For Mg3MnO4 (Pm-3m), I look for the biaxial strain in the (001) plane at which the strain normal to the plane comes to -1.521 %, within 0.200 %, using PET-OMat-S in UPET. The available runs cover -2, -1, +1 and +2 %, with nothing in between.

My first run is at -1 %. It gives 0.836 %.
The value so far is too high. Since a crystal that is stretched in a plane usually gets thinner across it, I move to +2 %, which gives -1.480 %.
This lies within the tolerance, so I stop the search.